We are looking for a crystal among 11 crystals of three elements with a mean nearest-neighbour distance of 2.70 Å, give or take 0.02 Å. Each candidate is calculated in turn with LAK in VASP 6.6.1.

We already have the mean atomic mass for each candidate, so we list it here:

| candidate | structure | mean atomic mass (u) |
|---|---|---|
| Sc2InN3 | C2/m | 41 |
| In3Pd8Bi | P-6m2 | 117 |
| SiGeSn2 | R3m | 85 |
| LiTaO3 | R3c | 47 |
| Mg3PbS4 | Pm-3m | 51 |
| Ga5As2P3 | I-4m2 | 59 |
| Rb2PtI6 | Fm-3m | 125 |
| Ga2PN | P4/mmm | 46 |
| MgCuSb | half-Heusler | 70 |
| Ta3WSi2 | C2 | 130 |
| SrZrO3 | Amm2 | 45 |

In earlier results for crystals of three elements, the crystals with a larger mean nearest-neighbour distance were mostly the ones with a higher mean atomic mass, so we use the mean atomic mass to guide the search.

1. Our first calculation is for In3Pd8Bi. The result is 2.76 Å.
2. That is too high, so we pick a crystal with a lower mean atomic mass next: MgCuSb, whose mean atomic mass is 70 u. It gives 2.71 Å.

This crystal meets the target of 2.70 Å within the tolerance, and the search ends.